### Target in-plane stress for MgHgS2 (R3m): a scan over biaxial strain in the (0001) plane

We seek the biaxial strain in the (0001) plane for which the in-plane stress of MgHgS2 (R3m) equals 1.70 GPa within 0.30 GPa. The calculations are done with r2SCAN using VASP 6.6.1. Only the settings -3, -1.5, +1.5 and +3 % were available for the runs.

A first calculation at -3 % returns -3.05 GPa. The result so far is too low. It is known that more stretching needs more tensile stress. The next run therefore uses -1.5 %. It gives -1.52 GPa. Fitting a straight line to the last two runs points to about +1.7 %. We take +1.5 % as the nearest option. The result is 1.51 GPa. This value meets the target of 1.70 GPa within the tolerance. The search is complete.

The table below lists all runs described above, in the order in which they were made.

```
strain (%)  in-plane stress (GPa)
-3                          -3.05
-1.5                        -1.52
1.5                          1.51
```